Matching a required band gap among crystals with the wurtzite structure

One at a time, candidates from 10 crystals with the wurtzite structure are calculated with revTPSS in VASP until one shows a band gap of 2.19 eV, within 0.20 eV. Relaxation of the crystal structures had been done with PBE before the present calculations. The candidates and their known mean atomic masses are as follows.

```json
[
  {"candidate": "NbAs", "mean atomic mass (u)": 83.9},
  {"candidate": "CrSe", "mean atomic mass (u)": 65.5},
  {"candidate": "InN", "mean atomic mass (u)": 64.4},
  {"candidate": "SiGe", "mean atomic mass (u)": 50.4},
  {"candidate": "SiC", "mean atomic mass (u)": 20.0},
  {"candidate": "GeSn", "mean atomic mass (u)": 95.7},
  {"candidate": "NbN", "mean atomic mass (u)": 53.5},
  {"candidate": "BN", "mean atomic mass (u)": 12.4},
  {"candidate": "AlN", "mean atomic mass (u)": 20.5},
  {"candidate": "SiSn", "mean atomic mass (u)": 73.4}
]
```

Previous results for crystals with the wurtzite structure show mean atomic mass and band gap mostly moving in opposite directions, those with a higher mean atomic mass having a smaller band gap. This guides the selection. The search starts with GeSn, which gives 0.00 eV. The result is too low. The next candidate therefore has a lower mean atomic mass: InN, at 64.4 u, which gives 0.00 eV. Too low a result calls for a lower mean atomic mass. The choice falls on SiC, whose mean atomic mass is 20.0 u, and it gives 2.13 eV. This crystal meets the target, and the search ends after three runs.